## Which strain along [0001] under uniaxial stress gives Al5SbAs4 (R3m) the required volume per atom

We search for the strain along [0001] under uniaxial stress that brings the volume per atom of Al5SbAs4 (R3m) to 24.68 Å³ within 0.02 Å³, using PET-OMat-S in UPET 0.3.1. We can run calculations only at -0.8, 0, +0.8 and +1.6 %.

Starting at 0 %, the result is 24.80 Å³.
The current result is too high, and stretching a crystal usually gives it more volume. The search therefore tries -0.8 % next and obtains 24.69 Å³.
That result meets the tolerance, and the search ends after two runs.